**On the choice of share of Ge replaced by Si for a given formation energy of NiPd2PtGe4 (Pm)**

The question addressed is which share of Ge replaced by Si brings the formation energy of NiPd2PtGe4 (Pm) to -0.6374 eV/atom, within 0.0090 eV/atom. Answers are obtained from PBEsol calculations carried out in VASP. Within this study, a crystal can be evaluated at 0, 25, 50, 75 and 100 % only.

At 0 %, the initial calculation yields -0.4679 eV/atom. The initial calculation was made at an extreme setting and produced a value above the target. This leaves only settings on one side, and the search proceeds to 50 %, for which the result is -0.5463 eV/atom.

The previous step went the right way without going far enough. A run at 75 %, beyond it, yields -0.5971 eV/atom. According to a linear estimate based on the last two runs, the target should be met at about 95 %. At 100 %, the nearest setting that can be used, the result is -0.6385 eV/atom. The result lies within the tolerance, so the search is concluded.